We want the share of Si replaced by Pb at which Si3GeSn2 (P3m1) has a volume per atom of 32.134 Å³, to within 0.500 Å³, and we find it with PBEsol calculations in VASP. The choice is limited to the settings that can actually be calculated, namely 0, 33.3, 66.7 and 100 %.

The first run, at 100 %, gives 35.864 Å³. The opening run sat at one end of the range of settings, and its value was too high. With only one direction left to explore, we move to 66.7 %, which produces 31.959 Å³. This meets the target of 32.134 Å³ within the tolerance, so no further runs are needed. In all, the search took two runs. An interpolation between the runs suggests that exactly 32.134 Å³ would come at about 68.2 %.